The question addressed here is at which share of Ga replaced by Al the band gap of GaCuO2 (R-3m) reaches 1.603 eV, within 0.050 eV, and calculations with VASP 6.6.1 at the PBEsol level are used to answer it. Because runs can be performed only at 0, 33.3, 66.7 and 100 %, the discussion that follows is confined to these settings.

The opening run is made at 100 % and returns 1.942 eV.

A value that is too high at the very end of the range leaves only the settings on one side to be tried, and the search accordingly moved to 66.7 %, where the result was 1.627 eV.

The result is therefore close enough to the target, and the search concluded after two runs.